The minimum direct gap of K3P (P6_3/mmc) as a function of biaxial strain in the (0001) plane

We search for the biaxial strain in the (0001) plane that brings the minimum direct gap of K3P (P6_3/mmc) to 0.303 eV within 0.008 eV, using PBEsol in VASP 6.6.1. Runs are available at 0, +1.2, +2.4 and +3.6 % and at no other setting.

At 0 %, the first calculation yields 0.354 eV. The opening run at the edge of the range returns a value above the target. That leaves settings on one side only, and +1.2 % comes next, with a result of 0.302 eV.

This falls inside the tolerance, and no further run is needed. Interpolating between the runs, we expect exactly 0.303 eV at about +1.18 %.